# Tuning the strain normal to the plane of In5CuSe8 (P-42m) through the biaxial strain in the (001) plane

To find the biaxial strain in the (001) plane at which In5CuSe8 (P-42m) attains a strain normal to the plane of 1.1 %, within 0.2 %, we performed a series of PBEsol calculations with GPAW. Since runs are possible only at -2, -1, +1 and +2 %, the answer is restricted to these values.

Starting at +2 %, we obtain -2.2 %. It is known that a crystal that is stretched in a plane usually gets thinner across it. As the current result was too low, this pointed to -1 % as the next setting, and the run there gave 1.1 %. This value lies within the tolerance, so the search was complete after two runs.